The question is at which biaxial strain in the (0001) plane the mean nearest-neighbour distance of TaNb3C4 (P-6m2) reaches 2.175 Å, within 0.003 Å. Calculations with PBE in Quantum ESPRESSO answer it. Calculations are available only at 0, +0.8, +1.6 and +2.4 %, so the answer must be chosen from these settings.

A first calculation at +0.8 % yields 2.157 Å.

It is known that stretching a crystal usually moves its atoms apart. The present value is too low, so the search moves to +1.6 % and obtains 2.174 Å. With this result inside the tolerance, the search stops.